### Selecting from crystals with the cubic perovskite structure by elastic constant C12

Calculations with PBEsol in the unnamed code are used to find which of 12 crystals with the cubic perovskite structure has an elastic constant C12 of 92 GPa. Candidates are taken one by one, and a deviation of up to 4 GPa is accepted.

Previous calculations provide the mean nearest-neighbour distance for all candidates:

<table>
<tr><th>candidate</th><th>mean nearest-neighbour distance (Å)</th></tr>
<tr><td>ScAlO3</td><td>1.954</td></tr>
<tr><td>CaGeO3</td><td>2.024</td></tr>
<tr><td>CaTiO3</td><td>2.080</td></tr>
<tr><td>SrHfO3</td><td>2.223</td></tr>
<tr><td>CsSnBr3</td><td>3.115</td></tr>
<tr><td>CsSnCl3</td><td>2.992</td></tr>
<tr><td>CaSiO3</td><td>1.933</td></tr>
<tr><td>CaNiCl3</td><td>2.494</td></tr>
<tr><td>CsSrI3</td><td>3.427</td></tr>
<tr><td>RbCdF3</td><td>2.388</td></tr>
<tr><td>SrNbO3</td><td>2.175</td></tr>
<tr><td>RbMgF3</td><td>2.199</td></tr>
</table>

The search relies on a trend seen in earlier results for crystals with the cubic perovskite structure. Those with a larger mean nearest-neighbour distance mostly have a lower elastic constant C12.

1. The first calculation, for CsSnCl3, gives 10 GPa.
2. The result is below the target. A crystal with a smaller mean nearest-neighbour distance is next, SrNbO3 at 2.175 Å, and it gives 94 GPa.

This is the crystal the search was aiming for.